### Setting the in-plane stress of AlGaO3 (R3m) by biaxial strain in the (0001) plane

Objective: find the biaxial strain in the (0001) plane at which the in-plane stress of AlGaO3 (R3m) reaches -5.545 GPa, within 0.900 GPa. Method: MACE-MPA-0 calculations in MACE. The accessible settings are limited to -2, -1, +1 and +2 %.

Starting at -2 %, the calculation gives -9.918 GPa. More stretching needs more tensile stress. With the value too low, this points to +1 % as the next setting. Result: 4.454 GPa.

By a linear estimate, the target lies at about -1.1 %. Running at the nearest available setting, -1 %, gives -4.953 GPa. This is within tolerance of the target, and the search ends.

Runs described above, in the order in which they were made:

```
strain (%)  in-plane stress (GPa)
-2                         -9.918
1                           4.454
-1                         -4.953
```